**The mean nearest-neighbour distance of Zn5TeSe4 (I-4m2) versus the biaxial strain in the (100) plane, and where it meets the target**

The question is at which biaxial strain in the (100) plane the mean nearest-neighbour distance of Zn5TeSe4 (I-4m2) reaches 2.523 Å, within 0.002 Å. I answered it with calculations using SevenNet-0 in SevenNet 0.13.0. Runs were only possible at -2, -1, 0, +1 and +2 %, so the answer is limited to those points.

Starting at 0 %, the result is 2.511 Å. So far the result is too low, and stretching a crystal usually moves its atoms apart. That points to +2 %, and running it gave 2.524 Å. Close enough: the result is within tolerance, and two runs were needed in total.